For YTaO4 (P2_1), runs with PBEsol in VASP search for the biaxial strain in the (001) plane that brings the mean nearest-neighbour distance to 2.0405 Å, within 0.0006 Å. Runs are possible only at -2, -1, 0, +1 and +2 %.

With −2 % as the starting point, the value is 2.0277 Å. Next is −1 %, chosen because stretching a crystal usually moves its atoms apart and the value so far is too low. It gives 2.0317 Å. From the last two results, a straight line suggests roughly +1.2 %. The nearest choice is +1 %, which gives 2.0402 Å. This falls within the tolerance, so the search for 2.0405 Å ends with three runs.